We sought the biaxial strain in the (001) plane at which the density of Nb (bcc) reaches 8.398 g/cm³ within 0.020 g/cm³, using r2SCAN calculations in the unnamed code. Calculations are available only at the following settings: -3, -1.5, 0, +1.5 and +3 %.

The first run, at 0 %, gives 8.570 g/cm³.
Because stretching a crystal usually lowers its density, a value that is too high indicates on which side the target lies. The next run was therefore made at +1.5 % and yielded 8.463 g/cm³.
A linear estimate from the last two results places the target near +2.4 %. At the closest available setting, +3 %, we obtain 8.392 g/cm³.
The tolerance is thus satisfied, and the search terminates after three runs.